The question is which of 9 crystals of space group Cm has a minimum direct gap of 1.77 eV, within 0.09 eV. Candidates were calculated one after another with PBEsol using VASP. The candidates are listed below together with their volume per atom, as determined in earlier calculations.

| candidate | volume per atom (Å³) |
|---|---|
| Li2HgSiTe3S | 27.0 |
| Si3GeC4 | 10.7 |
| Al2BAsN4 | 9.4 |
| Cd3Te2Se | 32.1 |
| BaSr3Si4N8 | 14.0 |
| Bi2Sb2Te3S3 | 28.8 |
| In2Sb2Te3S3 | 27.4 |
| LaBi3O8 | 14.9 |
| Y3Al3Ga2N8 | 10.9 |

The selection was guided by earlier results for crystals of space group Cm, in which a larger volume per atom is mostly accompanied by a smaller minimum direct gap.

For Li2HgSiTe3S, the first candidate, the calculation gave 0.71 eV. As the value fell short of the target, LaBi3O8, whose volume per atom is smaller at 14.9 Å³, was calculated next and gave 1.24 eV. A crystal with a smaller volume per atom was needed after this low value, and Al2BAsN4, at 9.4 Å³, was calculated, giving 1.75 eV. This crystal is thus the one that was looked for, and no further candidates were calculated.